## Selecting among films that contain ruthenium by surface energy

Goal: a surface energy of 3.182 J/m², within 0.080 J/m², among 9 films that contain ruthenium. Candidates are run singly with PBE in the unnamed plane-wave code.

Earlier calculations give the mean nearest-neighbour distance for each candidate:

```
candidate         crystal structure    film  mean nearest-neighbour distance (Å)
LiLa2RuO6(010)               P2_1/c   5.8 Å                                1.994
CuAuPtRu(110)                  Pmm2   4.5 Å                                2.597
Al5NiPt2Ru2(110)               P4mm   8.7 Å                                2.528
NiRuSiSn(100)                Pmn2_1   5.5 Å                                2.358
NiRu3(110)                   Cmc2_1   4.5 Å                                2.458
Al2GaPtRu2(100)                Cmmm   6.4 Å                                2.592
PtRu2(001)                     Immm  12.4 Å                                2.646
CoNiRuGe6(11-20)               P3m1   6.1 Å                                2.432
Ru2SbP(100)                  Pmn2_1   4.7 Å                                2.385
```

Among films that contain ruthenium, a larger mean nearest-neighbour distance has mostly gone with a higher surface energy in earlier results. The search uses this to choose candidates.

1. CuAuPtRu(110) is calculated first and gives 1.374 J/m².
2. The result is below target. Next is PtRu2(001), with a larger mean nearest-neighbour distance of 2.646 Å, giving 3.165 J/m².

The result lies within the tolerance, so the search stops at this crystal.